The question is which of 11 crystals of three elements has a mean nearest-neighbour distance of 2.41 Å, within 0.03 Å. The mean nearest-neighbour distance is calculated for one candidate at a time with r2SCAN in VASP. Already known for all candidates, the mean atomic mass is listed below.

| candidate | structure | mean atomic mass (u) |
|---|---|---|
| GaFe6Si | R-3m | 54.1 |
| Y2Pb2O7 | Fd-3m | 64.0 |
| CoRh2O4 | spinel | 47.0 |
| In3AsP2 | Pmn2_1 | 80.2 |
| ZrTa2C3 | C2/c | 81.5 |
| W3Mo5N8 | P3m1 | 71.5 |
| NbPt2Mo | Pm | 144.8 |
| Pd3PtSi4 | Pm | 78.3 |
| HfTaSi | Ima2 | 129.2 |
| ZnSnSe2 | R-3m | 85.5 |
| MgHf2O5 | Cmcm | 57.7 |

For crystals of three elements, earlier results point to a link: a higher mean atomic mass usually comes with a larger mean nearest-neighbour distance. The search uses this as a guide. A first calculation, for MgHf2O5, yields a mean nearest-neighbour distance of 2.01 Å. With the result too low, ZnSnSe2 is chosen for its higher mean atomic mass of 85.5 u. It yields 2.78 Å. Drawing a straight line through the two latest results gives a mean atomic mass of about 72.1 u. Among the remaining crystals, W3Mo5N8 (71.5 u) is nearest, with a result of 2.15 Å. According to a straight line through the last two points, a mean atomic mass of about 77.3 u should meet the target. The closest remaining choice, Pd3PtSi4 at 78.3 u, gives 2.43 Å. Its value matches the target of 2.41 Å within the tolerance, so the search ends here.